# RbKAu2O4 (Amm2): minimum direct gap as controlled by biaxial strain in the (001) plane

Using PBEsol in GPAW, the biaxial strain in the (001) plane was adjusted from run to run to bring the minimum direct gap of RbKAu2O4 (Amm2) to 1.884 eV, within 0.007 eV. The available settings are limited to -3, -2, -1 and 0 %.

Starting at 0 %, the value obtained is 1.828 eV. An undershoot at the very first run, which used the outermost setting, leaves a single direction open. Moving one step in that direction, to −2 %, gives 1.928 eV. A straight line through the last two runs reaches the target at about −1.1 %. The nearest available setting is −1 %, which gives 1.883 eV. The result falls within the tolerance, which completes the search.